**Finding a crystal with a set band gap among crystals that contain oxygen**

Of 13 crystals that contain oxygen, we looked for one with a band gap of 7.0 eV to within 0.2 eV, calculating the band gap with HSE06@PBE in GPAW for one candidate at a time. Structural relaxation had been done separately, with r2SCAN.

The mean atomic mass was already known for each candidate and is listed below.

```
candidate   structure  mean atomic mass (u)
Al2SiO5          Pnma                 20.26
BaCaZr2O6        Cmcm                 45.59
Ba4NbInO8        C2/m                 63.22
YHO2           Pmn2_1                 30.48
WO3              Pbca                 57.96
SrBi2O6         P-31m                 66.84
Ba3SrZr2O8       Amm2                 57.86
Cs3KP2O6F2     Pmn2_1                 45.27
TaPb2BiO6        Amm2                 90.03
Sr2ZrHfO6      P4/mmm                 54.09
CaHf2PbO6       I-42m                 70.03
SrAg2O2      I4_1/amd                 67.07
HfWO5              Pm                 63.19
```

The choice was guided by earlier results for crystals that contain oxygen: a higher mean atomic mass mostly went with a smaller band gap. The search began with Ba4NbInO8, at 4.3 eV. The result was below the target, so YHO2 came next, at a lower mean atomic mass of 30.48 u. It gave 6.5 eV. The linear estimate pointed to a mean atomic mass of about 23.04 u. Among the remaining candidates, Al2SiO5 was nearest with 20.26 u, and it gave 7.1 eV. That matched the target of 7.0 eV, so the search stopped after three runs.